I used PET-OMAD-S+D3(BJ) in UPET to find which of 13 crystals that contain aluminium reaches a mean nearest-neighbour distance of 2.38 Å. The tolerance was 0.03 Å, and each run covered one candidate.

The mean atomic mass is already known for each candidate. Here it is:

| candidate | structure | mean atomic mass (u) |
|---|---|---|
| Al2Ga4Sb3As3 | Cm | 77 |
| Al3GaB2N6 | Cm | 21 |
| Sc5Al2N7 | R-3m | 27 |
| AlGaInAs3 | Imm2 | 73 |
| LiAlSi2N4 | I-4 | 18 |
| Al3GaO6 | R3 | 25 |
| ScAl2BiO6 | I-42m | 40 |
| YAlIn2N4 | R-3m | 50 |
| Al3InAs4 | Pmm2 | 62 |
| Sc2AlN3 | C2/m | 26 |
| Al2GaInP4 | I-42m | 45 |
| AlGaAsP | R3m | 51 |
| AlInAsP | Pmm2 | 62 |

Earlier results tell us something about crystals that contain aluminium. When the mean atomic mass is higher, the mean nearest-neighbour distance is mostly larger too. I relied on that. The search began with ScAl2BiO6. That gives 1.95 Å. This falls short. AlGaInAs3 has a higher mean atomic mass, 73 u, so I tried it next. It gives 2.47 Å. That is too high. So the next candidate has a lower mean atomic mass: AlInAsP, at 62 u. It gives 2.43 Å. From the last two runs, a linear estimate gives a mean atomic mass of roughly 48 u. YAlIn2N4 has 50 u, the nearest of those left. The result is 2.24 Å. The value is too low. Next came AlGaAsP, with a higher mean atomic mass of 51 u. That gives 2.37 Å. This is the one. The search among the crystals stops here.